Calculations with r2SCAN in VASP locate the biaxial strain in the (0001) plane that brings the volume per atom of InAlN2 (R3m) to 13.081 Å³, within 0.030 Å³. The computed data cover only the settings -1.6, -0.8, 0, +0.8 and +1.6 %.

At -1.6 % the result is 12.611 Å³.
With the current value too low, the search moves to -0.8 %, because stretching a crystal usually gives it more volume. This setting gives 12.767 Å³.
A linear estimate places the target at about +0.81 %. The run at the nearest setting, +0.8 %, yields 13.079 Å³.
The target is reached at +0.8 %, with 13.079 Å³, after three runs.